Selecting a crystal by its transverse speed of sound from among crystals of three elements

Which of 10 crystals of three elements has a transverse speed of sound of 3.36 km/s, within 0.20 km/s? The transverse speed of sound is calculated for one candidate at a time, with PET-OMAD-S in UPET. For each candidate, the mean nearest-neighbour distance has already been calculated. These values are collected in the following table.

\begin{tabular}{lrr}
\hline
candidate & structure & mean nearest-neighbour distance (Å) \\
\hline
Si6GeC7 & R3m & 1.89 \\
TaVRe & Imma & 2.66 \\
Sc2HfN3 & Immm & 2.22 \\
SrPdGe3 & I4mm & 2.65 \\
NbWO5 & Amm2 & 1.91 \\
Si4SnC5 & I-4m2 & 1.92 \\
TaCo2Ru & P4/mmm & 2.61 \\
W5Mo2C7 & Cm & 2.18 \\
Al5AsP4 & Cm & 2.38 \\
Sr3CaPb12 & Im-3m & 3.45 \\
\hline
\end{tabular}

Earlier results for crystals of three elements show that those with a larger mean nearest-neighbour distance mostly have a lower transverse speed of sound. This guides the choice of the next candidate.

For Al5AsP4, taken first, the result is 3.94 km/s. The result exceeds the target. The next candidate therefore has a larger mean nearest-neighbour distance: TaCo2Ru (2.61 Å), which gives 3.17 km/s. This crystal is therefore the one that was sought, and the search ends here.